### Search over biaxial strain in the (001) plane for a target density of ZnSnAs2 (I-42d)

This section finds the biaxial strain in the (001) plane giving ZnSnAs2 (I-42d) a density of 5.541 g/cm³, within 0.006 g/cm³, using r2SCAN calculations in the unnamed plane-wave code. Runs exist for -1, -0.5, 0, +0.5 and +1 % only. Other settings are not covered.

The first run, at 0 %, gives 5.482 g/cm³. Value so far: too low. Physically, stretching a crystal usually lowers its density. The search therefore moves to -0.5 %, with the result 5.511 g/cm³. Fitting a straight line to the last two results puts the target near -1.02 %. The run at -1 %, the closest available setting, gives 5.540 g/cm³. This is within the tolerance, and the search ends.